# Copper-doped crystals: search for a given change in volume per atom

Goal: find among 8 copper-doped crystals a crystal whose change in volume per atom is -7.0 %, within 0.1 %. Each candidate was calculated separately with r2SCAN in GPAW. From earlier calculations we had the following values of distance to the site's neighbours for the candidates.

| candidate | crystal structure | defect | mean distance to neighbours (Å) |
|---|---|---|---|
| ZnGeH6 | R-3 | Cu-doped, cell of 32 atoms | 1.6460 |
| LiGa2Ni | Heusler | Cu-doped, cell of 32 atoms | 2.5893 |
| MgAl2C2 | P-3m1 | Cu-doped, cell of 45 atoms | 2.6687 |
| SrZn2P2 | P-3m1 | Cu-doped, cell of 30 atoms | 2.4344 |
| MgZnGeO4 | Imma | Cu-doped, cell of 28 atoms | 2.0858 |
| LiBr | wurtzite | Cu-doped, cell of 36 atoms | 2.4791 |
| Li4Zn4As3P | P-43m | Cu-doped, cell of 24 atoms | 2.5018 |
| Y2NiPdBi2 | R3m | Cu-doped, cell of 24 atoms | 2.8708 |

The choice followed earlier results for copper-doped crystals, in which a larger distance to the site's neighbours was mostly accompanied by a larger change in volume per atom.

1. We started with Cu-doped Li4Zn4As3P, which gave -1.3 %.
2. This was too high, so a crystal with a smaller distance to the site's neighbours came next: Cu-doped ZnGeH6, whose distance to the site's neighbours is 1.6460 Å. It gave -7.0 %.

That matched the target of -7.0 %, and no further crystals were checked.